This section searches 13 crystals that contain indium for a transverse speed of sound of 2.93 km/s, with a tolerance of 0.05 km/s. Each candidate is calculated in turn with PBE+D3 using CP2K 2026.2. The following table gives the known mean atomic mass of every candidate.

```
candidate      structure  mean atomic mass (u)
AlInBi2              R3m                139.94
In2BP3             I-4m2                 55.56
In2SbP             P-4m2                 95.59
InN          zinc blende                 64.41
InTe           NiAs type                121.21
InP          zinc blende                 72.90
ZnIn2S4              I-4                 60.47
AlInAsP             P3m1                 61.92
AlGaIn2S6             R3                 51.87
AlInCu2Te4           I-4                 97.41
In2Ag4SnSb          Pmm2                112.70
Sr2Zn4InTl          R-3m                 94.50
Al3InSb2As2         Pmm2                 73.64
```

Within crystals that contain indium, earlier results link a higher mean atomic mass to a smaller value of transverse speed of sound in most cases. The candidates are chosen accordingly.

For In2SbP, the first candidate, the calculation gives 2.12 km/s. To raise the value, the next candidate is In2BP3, with a lower mean atomic mass of 55.56 u. Its result is 2.95 km/s. This crystal matches the target 2.93 km/s, so the search stops here after two runs.